The search covers 12 crystals of space group P4/nmm that contain germanium and looks for a density of 6.3 g/cm³ within 0.3 g/cm³. Each candidate is calculated in turn with SevenNet-0 in SevenNet.

Each candidate is listed with its known mean atomic mass:

```
candidate   mean atomic mass (u)
MnAlGe                     51.52
CoSiGe                     53.22
TiGeSb                     80.75
PdIrGe                    123.76
NiPtGe                    108.80
CaBe2Ge2                   40.67
NiPd2RuGe2                 86.31
NbGeSb                     95.77
NiRuGe                     77.46
CoPdGe                     79.33
MgMnGe                     50.62
ZrGeSb                     95.20
```

The choice is guided by earlier results for crystals of space group P4/nmm that contain germanium: a higher mean atomic mass there mostly comes with a higher density.

1. CoPdGe comes first and gives 9.6 g/cm³.
2. The result lies above the target, so the search moves to a lower mean atomic mass. MgMnGe, at 50.62 u, gives 5.2 g/cm³.
3. Linear estimate: mean atomic mass of about 57.80 u. Nearest remaining candidate: CoSiGe (53.22 u), giving 6.3 g/cm³.

The crystal therefore meets the target 6.3 g/cm³, which completes the search.